# A search over crystals of space group P4/mmm for a chosen elastic constant C13

Here the question is which crystal among 10 crystals of space group P4/mmm reaches an elastic constant C13 of 35 GPa, within 5 GPa. We calculate the elastic constant C13 candidate by candidate with PBEsol in VASP. From earlier calculations we know the formation energy of each candidate, and these values are collected in the table that follows.

```
candidate  formation energy (eV/atom)
NiPt2Ru                         0.056
Ti3Cu2Mo                       -0.097
NaLaHf2O6                      -3.356
YMgNO                          -2.203
TaNbSi4                        -0.533
HfMoC2                         -0.462
Al2CuPt                        -0.617
LaSc2S4Cl                      -1.939
FePd                           -0.033
Cd3SnSe4                       -0.464
```

We can guide the search with a trend seen in earlier results for crystals of space group P4/mmm: where the formation energy is higher, the elastic constant C13 is mostly higher as well.

1. We start with Ti3Cu2Mo, whose elastic constant C13 comes out as 125 GPa.
2. Since we are above the target, the next candidate should have a lower formation energy. We choose LaSc2S4Cl, whose formation energy is -1.939 eV/atom, and get 38 GPa.

With this result the search is over, because this crystal is the one being sought.